Out of 10 crystals of space group P-43m, I wanted one whose maximum zone-centre phonon frequency without LO shift came to 1164.6 cm⁻¹ within 10.0 cm⁻¹. I ran PET-MAD-S 1.6 calculations in UPET 0.3.1, one candidate after another.

For each candidate, the bulk modulus from earlier calculations is shown in the table.

| candidate | bulk modulus (GPa) |
|---|---|
| Mg4HfN4 | 132.01 |
| B4PN3 | 271.36 |
| InB3P4 | 130.07 |
| NaAg3I4 | 22.46 |
| Cs4SnS4 | 14.92 |
| In4PN3 | 111.72 |
| K4SnS4 | 19.71 |
| InB3As4 | 101.21 |
| In4AsN3 | 105.57 |
| InB3Sb4 | 78.55 |

For crystals of space group P-43m, a higher bulk modulus had mostly gone with a higher maximum zone-centre phonon frequency without LO shift in earlier results. I chose candidates with that in mind.

The search began with Cs4SnS4, for which I got 318.4 cm⁻¹.

The result fell short, so the next pick was B4PN3, which has a higher bulk modulus (271.36 GPa). That gave 1163.4 cm⁻¹.

That matched the target of 1164.6 cm⁻¹ within the tolerance, which made this crystal the answer.